### The film height of MoTe2 (sheet) and the share of Mo replaced by Re needed to hit the target

My goal was a film height of 3.88 Å for MoTe2 (sheet), within 0.02 Å, by adjusting the share of Mo replaced by Re. I did the calculations in GPAW at the LDA level. Runs are possible only at 0, 8.33, 14.29 and 25 %.

The first calculation was at 8.33 %. It came out at 3.62 Å.

Since the value was too low and one run says nothing about the direction, I checked 14.29 % too and found 3.63 Å.

Still not far enough, so I pushed on to 25 %, which gave 3.89 Å.

This meets the target of 3.88 Å within the tolerance, and I ended the search after three runs.

Exactly 3.88 Å should be reached near 24.59 %, interpolating between the results.